Calculations with r2SCAN in VASP 6.6.1 determine at which pressure the band gap of Cd2Ag4GeSnS8 (Pm) reaches 0.93 eV, to within 0.01 eV. No setting other than 0, 1.5, 3 and 4.5 GPa can be run.

At 0 GPa, the first run yields 0.89 eV. The opening run, at an extreme setting, gave too low a value. That leaves settings on a single side. Next is 3 GPa, with a result of 0.98 eV. Drawing a straight line through the last two points puts the target near 1.3 GPa. At 1.5 GPa, the nearest available setting, the value is 0.93 eV. That result meets the target of 0.93 eV within the tolerance. The search stops after three runs.